# Finding a crystal with a chosen transverse speed of sound among crystals of space group Cm that contain phosphorus

Candidates are calculated one after another until one has a transverse speed of sound of 3.2 km/s, within 0.1 km/s. The pool holds 11 crystals of space group Cm that contain phosphorus. The method is PET-MAD-S 1.6 in UPET.

The following table shows the volume per atom for each candidate. The values come from earlier calculations.

\begin{tabular}{lr}
\hline
candidate & volume per atom (Å³) \\
\hline
Al6Sb3As2P & 25.7 \\
AlGa2P2N & 16.8 \\
GaB3P4 & 13.5 \\
Ga2In3As2P3 & 24.4 \\
AlGa3Bi3P & 28.9 \\
AlInBP3 & 18.6 \\
In5As2P3 & 26.8 \\
In6Sb3As2P & 31.1 \\
AlGa5As3P3 & 21.5 \\
Al3In2Sb2P3 & 25.9 \\
Ga6Sb3As2P & 25.3 \\
\hline
\end{tabular}

Among crystals of space group Cm that contain phosphorus, a larger volume per atom mostly goes with a lower transverse speed of sound. This rule comes from earlier results. It is used to pick the next candidate.

Candidate one is AlInBP3. The calculated value is 3.9 km/s. The target is lower. Hence AlGa5As3P3 is tried, whose volume per atom is larger at 21.5 Å³. Its value is 3.1 km/s. This crystal meets the target of 3.2 km/s. The search ends here.